There are 10 crystals that contain sulfur. We need one with a Grüneisen parameter of 1.28 within 0.05. Each candidate is run separately with PBEsol in Quantum ESPRESSO. The table lists the shear modulus for each candidate, from earlier calculations.

<table>
<tr><th>candidate</th><th>structure</th><th>shear modulus (GPa)</th></tr>
<tr><td>ZnBeS2</td><td>R3m</td><td>45.0</td></tr>
<tr><td>ZnHg3S4</td><td>P-43m</td><td>18.9</td></tr>
<tr><td>Na3ScIn2S6</td><td>C2/m</td><td>30.7</td></tr>
<tr><td>CaPbS2</td><td>P4/mmm</td><td>34.4</td></tr>
<tr><td>Ca5Se4S</td><td>Immm</td><td>36.1</td></tr>
<tr><td>La2S3</td><td>P-3m1</td><td>21.7</td></tr>
<tr><td>Y4Se3S</td><td>Pm-3m</td><td>37.5</td></tr>
<tr><td>CdHgSeS</td><td>P3m1</td><td>14.9</td></tr>
<tr><td>Sr4SeS3</td><td>Pm-3m</td><td>33.1</td></tr>
<tr><td>BaCa3S4</td><td>Pm-3m</td><td>34.9</td></tr>
</table>

The choice follows a trend seen in earlier results. For crystals that contain sulfur, those with a higher shear modulus mostly have a larger Grüneisen parameter.

Sr4SeS3 is calculated first and gives 1.47.

Too high, so we look for a lower shear modulus. Na3ScIn2S6 has 30.7 GPa. It gives 1.44.

Linear estimate from the last two results: shear modulus near 17.9 GPa. Closest remaining candidate: ZnHg3S4, at 18.9 GPa. Result: 0.50.

The value falls short. A crystal with a higher shear modulus should help. La2S3, at 21.7 GPa, gives 1.25.

This is the crystal in question, and the search is done.